At what share of Zn replaced by Mg does the lattice parameter a of BaZnBO3F (P-6) reach 5.1591 Å, to within 0.0060 Å? We answer this with calculations using SevenNet-l3i5 in SevenNet 0.13.0. The setting cannot be varied freely here, because results can be obtained at 0, 33.3, 66.7 and 100 % and at no other values.

Our first run is made at 100 %, and it gives 5.2175 Å. The first run sat at the very edge of the available settings, and its value came out too high. That leaves only one direction in which to move, so the next run uses 33.3 %. The result is 5.1472 Å. With the target bracketed by the runs at 33.3 % and 100 %, we take 66.7 % as the next setting and find 5.1793 Å. The settings 33.3 % and 66.7 % are neighbours among those available, and the target of 5.1591 Å lies between their results, yet neither result falls within the tolerance. The closer of the two is 33.3 %, with 5.1472 Å. A straight line drawn between the two results would reach the target at about 46 %.